### Screening crystals that contain hafnium for a given elastic constant C11

The task is to pick out, from 13 crystals that contain hafnium, a crystal whose elastic constant C11 is 141.7 GPa within 10.0 GPa. Candidates are run one after another with PET-OMAD-S in UPET.

Earlier calculations already give the formation energy of every candidate. Listed below.

| candidate | formation energy (eV/atom) |
|---|---|
| HfSiC2 (P-4m2) | 0.0096 |
| Hf3WCN3 (P4mm) | -1.2704 |
| HfInAu2 (Heusler) | -0.4320 |
| Hf2SiC (P4/mmm) | -0.4113 |
| HfSiC2 (R3m) | 0.0018 |
| HfTiN2 (R3m) | -1.5637 |
| Hf2AlC (R-3m) | -0.7096 |
| Zr3Hf (Cu3Au type) | 0.0370 |
| HfPdGe (P4/nmm) | -0.3771 |
| HfTiN2 (P-6m2) | -1.8575 |
| HfCuAgHgS4 (I-4) | -0.6140 |
| Hf3Si3N8 (P-6) | -1.2689 |
| Hf3NbN4 (R-3m) | -1.7475 |

Past results for crystals that contain hafnium: where the formation energy is higher, the elastic constant C11 is mostly lower. Choosing candidates on that basis.

Run 1: HfTiN2 (P-6m2), with an elastic constant C11 of 466.8 GPa. That is above the target. Moved to a higher formation energy with HfPdGe, at -0.3771 eV/atom. Result: 134.7 GPa. This is the crystal sought (target 141.7 GPa). Search stopped after two runs.